## Which biaxial strain in the (11-20) plane gives HfNb2CN2 (P3m1) the wanted density

Search over the biaxial strain in the (11-20) plane for HfNb2CN2 (P3m1), target density 10.03 g/cm³, tolerance 0.02 g/cm³. Method r2SCAN, program VASP. Only the following settings are open for runs: -2, -1, 0, +1 and +2 %.

Run 1, at -1 %, gives 10.10 g/cm³.

So far the value is too high. The next run uses 0 %, chosen because stretching a crystal usually lowers its density. It gives 9.98 g/cm³.

Between -1 % and 0 % there is no further setting, and the target 10.03 g/cm³ lies between their results without either being within tolerance. Nearest result: 9.98 g/cm³, from 0 %. Estimated crossing by straight line: about -0.4 %.